Which of 11 crystals with the hcp structure has a linear thermal expansion coefficient at 300 K of 4.82 ×10⁻⁶/K, within 0.40 ×10⁻⁶/K? Linear thermal expansion coefficient at 300 K is calculated for one candidate at a time with PBEsol in VASP.

The shear modulus of each candidate is known from earlier calculations:

```
candidate  shear modulus (GPa)
Sr                        6.59
Ir                      159.65
Sc                       34.38
Re                      186.25
Hf                       56.19
Tc                      153.89
Os                      280.15
Be                      156.77
Ti                       44.83
Zr                       31.68
Au                       30.06
```

For crystals with the hcp structure, earlier results indicate that the linear thermal expansion coefficient at 300 K is mostly smaller where the shear modulus is higher. Candidates are selected accordingly.

Candidate 1: Sr, result 22.04 ×10⁻⁶/K. Above target. A candidate with a higher shear modulus is taken: Os, shear modulus = 280.15 GPa, giving 4.72 ×10⁻⁶/K. This crystal fits the search, which ends after two runs.